This section traces a search for the biaxial strain in the (0001) plane at which the volume per atom of InAg3 (P-3m1) equals 17.93 Å³, within 0.05 Å³, based on PBEsol calculations performed in VASP. It should be kept in mind that the calculations were restricted to -2.4, -1.2, 0, +1.2 and +2.4 %.

The search opens with a run at +2.4 %, which gives 18.69 Å³.

The current value is too high, and the physics offers a clear guide here: stretching a crystal usually gives it more volume. Following this, the search turns to +1.2 %, where the value is 18.44 Å³.

A straight line through the last two runs reaches the target at about -1.2 %. The nearest available setting is -1.2 %, which gives 17.90 Å³.

The value falls within the tolerance, and the search stops here, having used three runs.